**Finding a crystal with a given mean nearest-neighbour distance among crystals that contain niobium**

To find which of 12 crystals that contain niobium reaches a mean nearest-neighbour distance of 2.761 Å within 0.030 Å, candidates are calculated in turn with CHGNet 0.3.0 in the chgnet package. For all candidates, the mean atomic mass is known in advance, as shown below.

```
candidate                  mean atomic mass (u)
TiNbV2O8 (Immm)                           30.89
MgNbO3 (cubic perovskite)                 33.04
Nb2VN3 (Cm)                               46.46
TaNbO5 (I4mm)                             50.55
NbGa2 (P6_222)                            77.45
HfNbV2O8 (P2)                             41.77
NbW2 (Fmmm)                              153.53
Hf3NbO8 (P-4m2)                           63.03
Ta2NbVO10 (Pm)                            47.55
TaNbO5 (P2/m)                             50.55
Nb3Si (P4_2/n)                            76.70
Nb7Ni6 (R-3m)                             77.12
```

Among crystals that contain niobium, a higher mean atomic mass has mostly gone together with a larger mean nearest-neighbour distance in earlier results, and the search uses this as a guide.

Starting with HfNbV2O8, we obtain 1.965 Å. The value is below the target. The next candidate therefore has a higher mean atomic mass: NbW2, at 153.53 u, gives 2.748 Å. That value is close enough to the target of 2.761 Å, so this crystal is the one sought.